For Ba2Sn3PbO9 (P4/mmm) we ask which pressure gives a band gap of 1.13 eV within 0.03 eV. The answer comes from a series of PBE calculations carried out in CP2K. The structures used here had already been relaxed with another method, r2SCAN. We can only run the calculation at the following settings: 0, 2.5, 5, 7.5 and 10 GPa.

The starting run at 5 GPa comes out at 1.29 eV. Since the result is too high and one run gives no direction, we add a run at 10 GPa. It gives 1.61 eV.

From the last two runs, a straight line suggests 2.5 GPa. We take the nearest available setting, 2.5 GPa, and obtain 1.12 eV. With this, we are within the tolerance of the target, and no further runs are needed.